**Locating a crystal with a given minimum direct gap among crystals that contain yttrium**

We have 12 crystals that contain yttrium and want one with a minimum direct gap of 1.22 eV, give or take 0.07 eV. The minimum direct gap is obtained from LDA calculations in CP2K, for one candidate after another.

Earlier calculations give the following values of mean nearest-neighbour distance for the candidates.

| candidate | structure | mean nearest-neighbour distance (Å) |
|---|---|---|
| YNiSb | half-Heusler | 2.69 |
| YSc2InN4 | I-4m2 | 2.22 |
| YAl3In2N6 | Cm | 1.94 |
| KYSn2O6 | Amm2 | 2.10 |
| Y2GaN3 | P3m1 | 2.08 |
| Y2ScGaN4 | C2/m | 2.23 |
| YAl2InN4 | P-42m | 1.98 |
| LaYSc2O6 | Cm | 2.08 |
| Y2ScInN4 | P2/m | 2.31 |
| Y2CdS4 | spinel | 2.57 |
| YAl2BiO6 | R32 | 1.96 |
| YNiBi | half-Heusler | 2.74 |

For crystals that contain yttrium, previous results suggest that the minimum direct gap is mostly smaller where the mean nearest-neighbour distance is larger. The choice is guided by this.

The first candidate is Y2ScInN4, with a minimum direct gap of 0.63 eV. The value is below the target, so we turn to a crystal with a smaller mean nearest-neighbour distance. For KYSn2O6, at 2.10 Å, the result is 2.33 eV. The linear estimate from the last two results places the target near a mean nearest-neighbour distance of 2.24 Å. The closest remaining candidate is Y2ScGaN4, at 2.23 Å, which yields 1.21 eV. The search is therefore over: this crystal meets the requirement.